For InBO3 (R-3c), the biaxial strain in the (0001) plane is varied until the band gap is 3.633 eV within 0.005 eV. All runs use r2SCAN+rVV10 in VASP. All calculations used structures relaxed earlier with PBEsol. The available settings are limited to -1.5, -1, -0.5 and 0 %.

Starting at −0.5 % gives 3.604 eV. Too low. With one run the direction is unknown, so a second run is made at −1 %: 3.636 eV. That is close enough to the target, so the search stops here.